## Picking one of the crystals of space group I4/mcm by its shear modulus

I looked for a crystal among 13 crystals of space group I4/mcm whose shear modulus is 36 GPa to within 2 GPa, computing one at a time with MACE-MPA-0 in MACE. Previous calculations provide the mean nearest-neighbour distance for each candidate, listed below.

```
candidate,mean nearest-neighbour distance (Å)
Ca3TiO5,2.0881
CuIr2,2.4210
Ba2Mg,3.8032
NiMo2,2.4807
La3In4I,3.0989
CsInS2,2.7864
BaCu2B2O6,1.6184
In2Ni,2.7364
Th2InH4,2.2607
Ga2Ge,2.7157
RbInS2,2.7574
Th2AlH4,2.2351
SrSbNO2,2.1759
```

Earlier results for crystals of space group I4/mcm show that a larger mean nearest-neighbour distance mostly goes with a lower shear modulus, which guides the choice here.

First up: Ga2Ge, giving 7 GPa. Fell short. Next, Ca3TiO5, whose mean nearest-neighbour distance is smaller at 2.0881 Å, gives 39 GPa. Joining the last two results by a straight line, the target falls at a mean nearest-neighbour distance of about 2.1469 Å. Next is SrSbNO2, at 2.1759 Å: 85 GPa. The result of SrSbNO2 moved away from the target, so the mean nearest-neighbour distance is only part of the picture. Since the value is too high, the next candidate is NiMo2, whose mean nearest-neighbour distance is larger (2.4807 Å). Result: 35 GPa. So the answer is NiMo2, with 35 GPa for a target of 36 GPa, found in four runs.